**Finding a crystal with a set band gap among crystals that contain zinc**

This part of the report searches 12 crystals that contain zinc for one with a band gap of 2.293 eV, within 0.100 eV, and the band gap of each candidate is calculated in turn with MGGAC in VASP 6.6.1. Before these calculations, the structures of the crystals had been relaxed with a different method, r2SCAN. The following table gives the mean atomic mass of each candidate, which was known before the search.

| candidate | mean atomic mass (u) |
|---|---|
| Zn2SiGeAs4 (Ama2) | 66.4 |
| Zn3Te2S (P3m1) | 80.6 |
| ZnAg2SiS4 (Pmn2_1) | 54.7 |
| TiZnN2 (P3m1) | 35.3 |
| Zn4Si3GeAs8 (C2) | 63.6 |
| ZnSiN2 (R-3m) | 30.4 |
| ZnSnSb2 (P-4m2) | 106.9 |
| ZrZnN2 (P3m1) | 46.2 |
| Zn2AlAgSe2S2 (Fmm2) | 61.0 |
| ZnSiAs2 (I-42d) | 60.8 |
| ZnSnAs2 (P-4m2) | 83.5 |
| ZnAu2SiS4 (Pmn2_1) | 77.0 |

Earlier results for crystals that contain zinc show that those with a higher mean atomic mass mostly have a smaller band gap, and this trend was used to guide the choice of candidates. I started with ZnSiAs2, and its band gap comes out as 1.845 eV. As this is too low, a crystal with a lower mean atomic mass was needed, so ZnAg2SiS4 (mean atomic mass of 54.7 u) came next and gave 2.342 eV. That is within the tolerance, which identifies this crystal as the one being searched for.